### Selection among crystals of two elements by transverse speed of sound

The question is which of 9 crystals of two elements has a transverse speed of sound of 3.8 km/s, within 0.1 km/s. The transverse speed of sound is calculated for one candidate at a time with MACE-MPA-0 in MACE 0.3.16. Known values of the mean atomic mass for the candidates are as follows.

| candidate | mean atomic mass (u) |
|---|---|
| Co3Mo (Cu3Au type) | 68.19 |
| TaFe3 (Fm-3m) | 87.12 |
| CrAl5 (P6_322) | 31.15 |
| NbC (rock salt) | 52.46 |
| SrGa2 (P6/mmm) | 75.69 |
| NbMo (P4/nmm) | 94.43 |
| InSe (rock salt) | 96.90 |
| NbN (rock salt) | 53.46 |
| NbIr3 (Cu3Au type) | 167.39 |

The selection relies on a trend found earlier for crystals of two elements: a higher mean atomic mass mostly accompanies a lower transverse speed of sound.

For NbIr3, the first candidate, the calculation gives 3.3 km/s. Too low a result calls for a lower mean atomic mass. The candidate InSe, at 96.90 u, gives 1.6 km/s. The result for InSe moved away from the target, contrary to the rule of thumb, so the mean atomic mass alone does not determine the outcome. The search continues. Being below the target, the result points to a crystal with a lower mean atomic mass. For CrAl5, with 31.15 u, the calculation gives 3.8 km/s. This is the crystal that was looked for, and the search stops here.